On the biaxial strain in the (001) plane needed for a given mean nearest-neighbour distance in Nb (bcc)

Calculations with r2SCAN+SOC in the unnamed plane-wave code are used to find at which biaxial strain in the (001) plane the mean nearest-neighbour distance of Nb (bcc) comes to 2.856 Å, within 0.001 Å. Runs could be performed at -1.5, -0.75, 0, +0.75 and +1.5 % and at no other settings.

To begin with, a run at 0 % gives 2.860 Å.

Here the value was too high, and stretching a crystal usually moves its atoms apart. The next setting chosen on that basis was -1.5 %, giving 2.848 Å.

Drawing a straight line through the last two results puts the target near -0.50 %, so the next run is at -0.75 %, the closest setting available. It gives 2.854 Å.

No setting met the target. The neighbouring settings -0.75 % and 0 % bracket the target of 2.856 Å, but neither result falls within the tolerance. The closer of the two is -0.75 %, with 2.854 Å, and a straight line between the two results reaches the target at about -0.50 %.